Among 12 crystals that contain silver, we look for one with a formation energy of -0.778 eV/atom, to within 0.060 eV/atom. Candidates are calculated one after another with PET-MAD-S 1.6 in UPET.

Each candidate comes with its mean atomic mass, which is already known:

| candidate | structure | mean atomic mass (u) |
|---|---|---|
| AlAg2Ir2As | P4mm | 117.0 |
| AlGaAg6F12 | R-3m | 48.6 |
| Sr2Ag2SbAs | P-6m2 | 97.9 |
| LaZnAgAs2 | P3m1 | 92.4 |
| In4Ag3AuI4N4 | C2 | 96.5 |
| AgPt | R-3m | 151.5 |
| AgSb3 | Cu3Au type | 118.3 |
| SrAgSeBr | P4/nmm | 88.6 |
| Ag2BrF | P4/mmm | 78.7 |
| Cu3Ag3Au2 | P4mm | 113.5 |
| Zr2Ag | I4/mmm | 96.8 |
| Y3AgAs2Te2 | P-4m2 | 97.5 |

Guide for the search: in earlier results for crystals that contain silver, a higher mean atomic mass mostly came with a higher formation energy.

1. The first candidate is AgSb3, with a formation energy of 0.375 eV/atom.
2. The value exceeds the target. A crystal with a lower mean atomic mass is next, Ag2BrF with 78.7 u, and it gives -0.772 eV/atom.

This is the crystal sought. It was found after two runs.